Which biaxial strain in the (001) plane brings the product of resistivity and mean free path of LuS (rock salt) to 9.273 ×10⁻¹⁶ Ω m², within 0.020 ×10⁻¹⁶ Ω m²? PBEsol calculations in the unnamed code are made at several settings to find out. The available settings are limited to -0.75, 0, +0.75 and +1.5 %.

The first run, at 0 %, gives 9.086 ×10⁻¹⁶ Ω m². The first value falls short of the target. A run at +0.75 % is needed to show the direction and yields 9.283 ×10⁻¹⁶ Ω m². This lies within the tolerance of the target, so the search ends. Interpolation between the results gives about +0.712 % for exactly 9.273 ×10⁻¹⁶ Ω m².